We sought the strain along [010] under uniaxial stress at which the density of SiGeN2O (P2_1) reaches 3.784 g/cm³ to within 0.005 g/cm³, using PET-OMAD-S calculations in UPET 0.3.1. Runs are available at -2, -1, 0, +1 and +2 % and at no other settings.

The first run was performed at 0 % and gave 3.731 g/cm³.
It is known that stretching a crystal usually lowers its density. With the current value too low, the search moved to -1 %, where the result was 3.757 g/cm³.
A straight line through the last two points reaches the target at about -2.0 %. The nearest available setting is -2 %, which gave 3.784 g/cm³.
With this value inside the tolerance, the search was concluded.